At which biaxial strain in the (110) plane would the density of ZrSiO4 (I4_1/amd) come to 4.560 g/cm³, within 0.008 g/cm³? We answered this with r2SCAN+D3(BJ) runs in the unnamed code. Only the settings 0, +1.5, +3 and +4.5 % were accessible to the calculations.

At 0 %, the first result was 4.666 g/cm³. The result so far was too high. It is known that stretching a crystal usually lowers its density, so +3 % was chosen next and gave 4.559 g/cm³. This met the target of 4.560 g/cm³ within the tolerance after two runs in total.